The band gap of BaMoS4 (I4_1/a) is to be brought to 1.392 eV, within 0.030 eV, by a suitable choice of thickness of a film with (001) faces. The calculations use r2SCAN in VASP. Runs are possible at 4.1, 8.1, 12.2 and 16.2 Å, and not at any setting in between.

Starting at 4.1 Å, the calculation gives 1.990 eV. The search began at the edge of the available settings, where the result came out too high. This leaves one direction open, and the run with 8.1 Å gives 1.632 eV. That step was in the right direction but too small, and the next run is at 12.2 Å. It yields 1.478 eV. The result approached the target but fell short, so the search continues at 16.2 Å, which gives 1.403 eV. Since this falls within the tolerance, the search is complete after four runs.